## Adjustment of biaxial strain in the (0001) plane to reach the required density of GaIn3Se4 (P3m1)

Objective: find the biaxial strain in the (0001) plane at which the density of GaIn3Se4 (P3m1) reaches 5.53 g/cm³, within 0.01 g/cm³. Method: PBE+D3(BJ) calculations in VASP 6.6.1. Only the settings -2, -1, 0, +1 and +2 % can be run.

The search starts at +2 %, which gives 5.23 g/cm³. Stretching a crystal usually lowers its density. With the value too low, this points to 0 % as the next setting. Result: 5.37 g/cm³. By a linear estimate, the target lies at about -2.3 %. Running at the nearest available setting, -2 %, gives 5.53 g/cm³. The target of 5.53 g/cm³ is met within tolerance, and the search stops here.